Finding the right biaxial strain in the (0001) plane for the maximum zone-centre phonon frequency without LO shift of Mo2TeSe3 (P3m1)

Our aim was to tune the biaxial strain in the (0001) plane until the maximum zone-centre phonon frequency without LO shift of Mo2TeSe3 (P3m1) came within 1 cm⁻¹ of 353 cm⁻¹. All runs were done in UPET with PET-OMAD-S+D3(BJ). Our choice was restricted to the settings we could actually run, which were -3, -2, -1 and 0 %.

The first run, at -2 %, gives 357 cm⁻¹.

This is too high, and one run cannot tell us which way to go, so we tried -3 % next. It gives 361 cm⁻¹.

A straight line through the last two runs reaches the target at about -1.0 %. The nearest setting we can use is -1 %, and it gives 353 cm⁻¹.

That is within the tolerance, so the search stops here.